## Determination of the biaxial strain in the (010) plane giving a set density for NiPd2Sn4 (Cm)

Target: a density of 9.52 g/cm³ within 0.02 g/cm³ for NiPd2Sn4 (Cm). Variable: biaxial strain in the (010) plane. Calculations: PBEsol, the unnamed code. Restriction: the setting is limited to -4.5, -3, -1.5 and 0 %.

At 0 %, the first run gives 9.15 g/cm³.

The value is too low. Given that stretching a crystal usually lowers its density, the appropriate next setting is -1.5 %. The run with -1.5 % gives 9.26 g/cm³.

By a straight line through the last two points, the target lies at about -5.0 %. Next run at -4.5 %, the nearest possible setting, gives 9.53 g/cm³.

The result lies within the tolerance around the target 9.52 g/cm³. The search stops after three runs.